Find, with PW91 in Quantum ESPRESSO, the biaxial strain in the (001) plane that gives ZrSi2SnO8 (Immm) a band gap of 2.819 eV within 0.050 eV. All structures had been relaxed with PBEsol first. The calculations can be run at -4.5, -3, -1.5 and 0 % and at no other setting.

A first run at −3 % yields 3.148 eV. Too high, but which way to go is not yet known. At −4.5 %: 3.453 eV.

Drawing a straight line through the last two results gives roughly −1.4 %. The closest setting, −1.5 %, yields 2.812 eV. This matches 2.819 eV within the tolerance. The search ends after three runs.